### Searching crystals of four elements for a target longitudinal speed of sound

This section looks for a crystal among 13 crystals of four elements whose longitudinal speed of sound is 6.438 km/s, within 0.200 km/s. Candidates are calculated one after another with MACE-MPA-0 in MACE.

The following table lists the known mean atomic mass of each candidate.

```
candidate     structure  mean atomic mass (u)
Al2Ga3InP6         P3m1                  47.0
YV2BiO8             I-4                  44.0
BaCuRuAs2         I-4m2                  90.4
Ti3Al2Ni2Cu3       Amm2                  50.6
LaTlSeS             R3m                 113.6
GaInBiP            P3m1                 106.1
AlBPN            Pmc2_1                  20.7
SrTi2PbO6          Amm2                  48.7
NiPtSiGe         P2_1/m                  88.6
V4Ni4Si3Pb        P-43m                  60.8
ZnCdSn2As4          I-4                  89.4
NiAg11Sn3Sb          Pm                 107.7
YAl6GaN8           C2/m                  27.0
```

For crystals of four elements, earlier results suggest that the longitudinal speed of sound is mostly lower where the mean atomic mass is higher. Candidates are chosen with this in mind. For BaCuRuAs2, the first candidate, the result is 3.701 km/s. Too low. The search turns to YV2BiO8, whose mean atomic mass of 44.0 u is lower, and finds 5.950 km/s. The last two results, joined by a straight line, point to a mean atomic mass near 33.9 u. Next is YAl6GaN8, whose mean atomic mass of 27.0 u is the closest remaining. The result is 9.240 km/s. Outcome of the search: no match. From the guiding rule and the results so far, the mean atomic mass sought is between 27.0 u and 44.0 u. Among the candidates that remain untried, none has a value in this range. Of all the computed crystals, YV2BiO8 came closest, at 5.950 km/s.